**The effective hole mass of crystals that contain silicon: a screening study**

Which of 10 crystals that contain silicon has an effective hole mass of 0.174 mₑ, within 0.040 mₑ? The effective hole mass is calculated with WC in SIESTA, one candidate at a time. The crystal structures had been relaxed beforehand with PBE. Previously calculated values of band gap are as follows.

```json
[
  {"candidate": "Si4GeC5 (R3m)", "band gap (eV)": 1.84},
  {"candidate": "Hf2SiGeO8 (I-4)", "band gap (eV)": 4.25},
  {"candidate": "Si2GeSn3N8 (C2)", "band gap (eV)": 0.81},
  {"candidate": "Cd2SiSnN4 (Pc)", "band gap (eV)": 0.61},
  {"candidate": "LuNbSiGeO8 (I-4m2)", "band gap (eV)": 2.73},
  {"candidate": "Si2GeSnO8 (P2/m)", "band gap (eV)": 1.76},
  {"candidate": "Si2GeSnO8 (Amm2)", "band gap (eV)": 1.56},
  {"candidate": "Si2GeN4 (P2_1/m)", "band gap (eV)": 3.45},
  {"candidate": "Si2SnC3 (Cm)", "band gap (eV)": 0.81},
  {"candidate": "SiGe (R3m)", "band gap (eV)": 0.49}
]
```

Among crystals that contain silicon, those with a larger band gap have mostly had a larger effective hole mass in earlier results, and the search uses this as a guide.

The calculation for Si2GeSnO8 (Amm2), chosen first, gives an effective hole mass of 1.466 mₑ. Too high. Moving to a smaller band gap, the next candidate is SiGe (0.49 eV), with a result of 0.152 mₑ. The result agrees with the target of 0.174 mₑ within the tolerance. The search ends with this crystal.